The density of 12 crystals that contain lithium is calculated one by one with PET-OMAD-S (UPET 0.3.1) until one reaches 11.891 g/cm³ within 0.200 g/cm³. Candidates with their known mean atomic mass:

\begin{tabular}{lr}
\hline
candidate & mean atomic mass (u) \\
\hline
Li4Ag2PbBi (R3m) & 82 \\
Li2Zn3Te4 (P-43m) & 80 \\
LiAlC (half-Heusler) & 15 \\
LiAu (CsCl type) & 102 \\
LiAg3Se2 (C2/m) & 81 \\
LiMgSb (half-Heusler) & 51 \\
Li2AgBi (Heusler) & 83 \\
Li4Al2CdPd (R3m) & 38 \\
LiGaSiSe4 (I-4) & 60 \\
Li2TiMoO6 (R3) & 25 \\
Li3Au (Cu3Au type) & 54 \\
LiMgRhSn (F-43m) & 63 \\
\hline
\end{tabular}

Among crystals that contain lithium, those with a higher mean atomic mass have mostly had a higher density in earlier results, so the search uses mean atomic mass as a guide.

LiGaSiSe4 first. Result 4.133 g/cm³.

Below target, so higher mean atomic mass next: LiAu, mean atomic mass 102 u, gives 11.841 g/cm³.

That meets the target of 11.891 g/cm³, so this crystal is the one looked for. Stopped after two runs.